## Tuning the minimum direct gap of WMoTeSe3 (P3m1) by strain along [1-100] under uniaxial stress

At which strain along [1-100] under uniaxial stress does the minimum direct gap of WMoTeSe3 (P3m1) reach 0.767 eV, within 0.009 eV? We answered this with calculations using revTPSS in VASP. We took structures that had already been relaxed with rev-vdW-DF2. Calculations are available only at -4.5, -3, -1.5 and 0 %, so the answer is limited to these settings.

At 0 %, the starting point, the result is 0.630 eV.

With the first run at an extreme setting giving too low a value, there was only one way to go, and −3 % was run next, giving 0.766 eV. With this the target of 0.767 eV is met within the tolerance, and the search is complete.